**Tuning the density of Ti3CoPd2Ge3 (Amm2) by strain along [001] under uniaxial stress**

Target: density of 7.69 g/cm³ for Ti3CoPd2Ge3 (Amm2), within 0.01 g/cm³. Setting to vary: strain along [001] under uniaxial stress. Calculations with PBE in CP2K. The available settings are -2, -1, 0, +1 and +2 %. Nothing in between can be run.

First run at +1 %: 7.62 g/cm³. 0 % is next, because stretching a crystal usually lowers its density and the value so far is too low. It gives 7.65 g/cm³. From a straight line through the last two results: about -1.3 %. Nearest setting, -1 %, gives 7.67 g/cm³. By a straight line through the last two points, the target lies at about -2.0 %. The run at -2 %, the closest setting available, gives 7.69 g/cm³. That is within the tolerance. We stop here.